Uniaxial stress of TiSn3Se3S5 (P3m1) as a function of strain along [1-100] under uniaxial stress

The aim is to set the strain along [1-100] under uniaxial stress so that TiSn3Se3S5 (P3m1) reaches a uniaxial stress of -2.9 GPa, to within 0.3 GPa. Calculations with PBE+D3(BJ) in GPAW 26.7.0 are used for this. Runs are only possible at -2.4, -1.2, +1.2 and +2.4 %.

A first calculation at +1.2 % gives 1.3 GPa. The result so far is too high. Physics gives a guide here: more stretching needs more tensile stress. Following it, we choose -2.4 % and obtain -2.7 GPa. That lies within the tolerance. The search is complete after two runs.